In this section I look among 13 crystals that contain lanthanum for one whose band gap is 0.99 eV, to within 0.20 eV. Each candidate was calculated in turn with PBE, using FLEUR. I did not relax the structures with the method used for the properties but beforehand, with PBEsol.

For each candidate the mean atomic mass is already known. It is listed in the following table.

| candidate | structure | mean atomic mass (u) |
|---|---|---|
| Li2LaIn | Heusler | 67 |
| LaCdCuPt | F-43m | 127 |
| LaMg2Te3F | P-6m2 | 84 |
| LaScO3 | P-3m1 | 46 |
| La2O3 | P-3m1 | 65 |
| La2Zn3Ni4Ge3 | P6/mmm | 77 |
| LaLuO3 | P6_3/mmc | 72 |
| LaCuTeO | P4/nmm | 87 |
| LaSc2S4I | P4/mmm | 60 |
| LaY3O6 | R3 | 50 |
| LiLaAg2 | P4/mmm | 90 |
| LaMg2Co9 | R-3m | 60 |
| LaIr3Ge2 | P6/mmm | 143 |

Among crystals that contain lanthanum, a higher mean atomic mass has mostly gone together with a smaller band gap in earlier results, and I let this guide my choice. I began with LiLaAg2, for which the band gap comes out as 0.00 eV. Too low. The next choice is therefore LaLuO3, with a lower mean atomic mass of 72 u. Its result is 3.25 eV. A linear estimate from the last two results places the target near a mean atomic mass of 85 u. The closest remaining candidate is LaMg2Te3F (84 u), which gives 1.44 eV. A straight line through the last two results puts the target at a mean atomic mass of about 87 u. Of the remaining candidates, LaCuTeO comes nearest, at 87 u, and it gives 1.11 eV. With this, I have found the crystal sought. The search took four runs.